Search over 9 crystals of four elements. Target effective hole mass: 0.646 mₑ within 0.020 mₑ. Each candidate is a separate r2SCAN calculation in the unnamed plane-wave code. For each candidate, the minimum direct gap is already known from earlier calculations. The values are:

```
candidate    structure  minimum direct gap (eV)
Mg2Zn3TeSe4        R3m                      1.1
Y2Sc2InN5         C2/m                      1.6
KLiTa2O6           R32                      3.0
CaZr2PbO6         Cmmm                      3.4
Mg2Zn2HgSe5      I-4m2                      1.4
ScTaPb2O6         I4/m                      2.9
ScTaPb2O6         Amm2                      3.4
AlGa3Sb3P         Pmm2                      0.5
YScGaN3           C2/c                      1.5
```

Among crystals of four elements, a larger minimum direct gap mostly goes with a larger effective hole mass. This is known from earlier results. The search uses it to pick candidates. Starting candidate: YScGaN3, with 0.343 mₑ. That is too low. Next comes a crystal with a larger minimum direct gap: Y2Sc2InN5, at 1.6 eV. It gives 0.604 mₑ. Too low. So the next pick has a larger minimum direct gap. ScTaPb2O6 (I4/m), with 2.9 eV, gives 0.753 mₑ. Search closed with no hit. Lower bound on minimum direct gap: 1.6 eV. Upper bound: 2.9 eV. Both come from the results so far and the rule behind the search. The untried candidates all lie outside these bounds. Nearest result: Y2Sc2InN5, 0.604 mₑ.